The aim was to identify, among 12 crystals that contain indium, a crystal whose minimum direct gap is 1.83 eV to within 0.08 eV, with each candidate calculated in turn by PBE in Quantum ESPRESSO 7.5. The crystal structures used in these calculations had previously been relaxed at the PBEsol level. For every candidate, the mean atomic mass was available beforehand and is given below.

```
candidate	mean atomic mass (u)
In2Te3 (P6_1)	122.49
LiInO2 (R-3m)	38.44
Al2InSb3 (P3m1)	89.01
LaIn2N3 (P-3m1)	68.43
AlIn2Cu3O6 (C2/m)	45.27
In4SeS3 (Pm)	79.30
Sc3AlIn2N6 (Cm)	39.63
Y2Sc2InN5 (R3m)	45.26
GaInO3 (R3c)	46.51
YGa2InO6 (R3)	43.92
Al2InN3 (I4/mmm)	35.13
KInBrCl (P4mm)	67.32
```

Since earlier results for crystals that contain indium show that a higher mean atomic mass mostly goes with a smaller minimum direct gap, the candidates are chosen with this in mind. The first candidate is In4SeS3, with a calculated minimum direct gap of 1.44 eV. Being too low, this led us to a candidate with a lower mean atomic mass, namely LaIn2N3 (68.43 u), for which the calculation gives 0.98 eV. Contrary to the rule of thumb, the result for LaIn2N3 moved away from the target, which shows that the mean atomic mass alone does not determine the outcome. As the result is too low, YGa2InO6 was taken next because of its lower mean atomic mass, 43.92 u, and it gives 2.75 eV. On a linear estimate from the two most recent results, the target corresponds to a mean atomic mass near 56.66 u. The closest remaining candidate is GaInO3, at 46.51 u. Its result is 1.85 eV. This matches the target of 1.83 eV within the tolerance, so this crystal is the one in question.